### A screen of crystals that contain potassium by electronic permittivity

Out of 13 crystals that contain potassium, which one has an electronic permittivity of 2.8 (within 0.2)? To find out, we calculated the electronic permittivity for the candidates one after the other, using PBEsol in VASP.

The table below lists the band gap of each candidate, taken from earlier calculations.

\begin{tabular}{lr}
\hline
candidate & band gap (eV) \\
\hline
KSrGeO3F (P-6m2) & 2.727 \\
KNaS (Pnma) & 2.544 \\
RbKTc2O8 (I-4) & 3.503 \\
KAlSiO4 (P31c) & 4.524 \\
RbKPtCl6 (F-43m) & 1.748 \\
K4SeS (R-3m) & 2.155 \\
KBaNbPbO6 (F-43m) & 1.423 \\
KNaTe (P4/nmm) & 1.962 \\
KLi2Sb (Heusler) & 1.445 \\
KNa2AgO2 (I4mm) & 1.777 \\
KYS2 (R-3m) & 2.172 \\
KIrS2 (P-3m1) & 1.200 \\
Rb3KF4 (Pm-3m) & 5.622 \\
\hline
\end{tabular}

Earlier results for crystals that contain potassium show that those with a larger band gap mostly have a lower electronic permittivity. We used this to guide which candidate to try. We started with KNaS, which gives 3.7. The value is above the target, so we picked KSrGeO3F, which has a larger band gap (2.727 eV). Its result is 2.6. This crystal fits the target of 2.8, and the search ends after two runs.